Screening arsenic-doped crystals that contain tellurium for a target maximum gap near the Fermi level

We searched among 10 arsenic-doped crystals that contain tellurium for one with a maximum gap near the Fermi level of 1.134 eV, within 0.040 eV, calculating the maximum gap near the Fermi level with PBEsol in GPAW for one candidate at a time.

The table below lists the distance to the site's neighbours of each candidate, as known from earlier calculations.

| candidate | crystal structure | defect | mean distance to neighbours (Å) |
|---|---|---|---|
| WTe2 | – | As-doped, sheet, cell of 36 atoms | 2.56 |
| Cd2TeSe | R3m | As-doped, cell of 28 atoms | 2.57 |
| Li2Cu2TeSe | P4mm | As-doped, cell of 24 atoms | 2.60 |
| Al4Te2SeS | – | As-doped, sheet, cell of 32 atoms | 2.47 |
| MgCdTe2 | R3m | As-doped, +0.75% biaxial strain in the (0001) plane, cell of 28 atoms | 2.59 |
| Al6Te2Se3S | – | As-doped, sheet, cell of 36 atoms | 2.43 |
| Li8TeS3 | Pm-3m | As-doped, cell of 48 atoms | 2.56 |
| GeTe | R3m | As-doped, +1.6% biaxial strain in the (0001) plane, cell of 32 atoms | 2.81 |
| Ge6Te3SeS2 | P1 | As-doped, cell of 24 atoms | 2.60 |
| ZnTe | wurtzite | As-doped, cell of 36 atoms | 2.40 |

Earlier results for arsenic-doped crystals that contain tellurium link a larger distance to the site's neighbours to a smaller maximum gap near the Fermi level in most cases, and this tendency served as a guide in choosing among them.

The first candidate, As-doped MgCdTe2, gives a maximum gap near the Fermi level of 1.083 eV. This is below the target, so we turned to a crystal with a smaller distance to the site's neighbours, namely As-doped Cd2TeSe (2.57 Å), which gives 0.284 eV. The result for As-doped Cd2TeSe did not follow the expected trend and moved away from the target, a reminder that the distance to the site's neighbours is not all that matters. The search went on from there. As the value lies below the target, the search continued with As-doped ZnTe, which has a smaller distance to the site's neighbours of 2.40 Å and gives 1.298 eV. Going by a linear estimate through the last two results, the target lies at a distance to the site's neighbours near 2.43 Å. Among the remaining crystals, As-doped Al6Te2Se3S is closest with 2.43 Å, and it gives 1.281 eV. The value exceeds the target, and we therefore selected As-doped Al4Te2SeS, whose distance to the site's neighbours of 2.47 Å is larger. Its calculation gives 1.163 eV. This candidate is accordingly the crystal in question, which brought the search to an end.